For Nb3Co7Mo3 (R3m), we are looking for the strain along [0001] under uniaxial stress that gives a density of 10.108 g/cm³ within 0.010 g/cm³. Each run is an LDA calculation in VASP 6.6.1. Only -2, -1, 0, +1 and +2 % are open to us as settings for the runs.

At -2 %, the starting point, the result is 10.163 g/cm³.

Our current value is too high, and stretching a crystal usually lowers its density. That tells us which side to search, so the next setting was 0 %, giving 10.066 g/cm³.

Following a straight line through the last two runs, the target should be near -0.9 %. At -1 %, the nearest setting available, we get 10.115 g/cm³.

That result falls inside the tolerance, which completes the search.